This search aimed to find the strain along [100] under uniaxial stress that brings the density of NiPtRu2 (P4/mmm) to 14.02 g/cm³, within 0.01 g/cm³. All runs used PET-OMat-S in UPET. Calculations could be set up at -2.4, -1.2, 0, +1.2 and +2.4 % and at no other settings.

Starting at 0 %, we obtained 13.94 g/cm³. Because stretching a crystal usually lowers its density and the last result was too low, the next setting followed directly: -1.2 %. Its run gave 14.00 g/cm³. Still short of the target, though moving the right way. We went on to -2.4 %, which gave 14.05 g/cm³. Results for -2.4 % and -1.2 %, two neighbouring settings, enclosed the target of 14.02 g/cm³. Both lay outside the tolerance, so the search stopped without a match. Of the two, -1.2 % was closer with 14.00 g/cm³, and a linear estimate put the target at about -1.7 %.

The runs described above are collected in the following table, in the order they were made.

```
strain (%)  density (g/cm³)
0                     13.94
-1.2                  14.00
-2.4                  14.05
```